Thickness of a film with (110) faces as a control on the minimum direct gap of InAgSe2 (I-42d)

This exercise finds the thickness of a film with (110) faces giving InAgSe2 (I-42d) a minimum direct gap of 1.69 eV, within 0.05 eV. All runs are SCAN calculations in VASP. The geometries used here come from earlier relaxations with r2SCAN. The calculations can be set up for the following settings and no others: 4.3, 6.4, 8.6 and 10.7 Å.

The first run, at 10.7 Å, gives 1.27 eV. The first result, taken at an end of the range, was too low. This leaves only one direction open. Running with 8.6 Å gives 1.38 eV. The step helped but was too small. At 6.4 Å the result is 1.68 eV. This meets the target of 1.69 eV within the tolerance, and the search stops.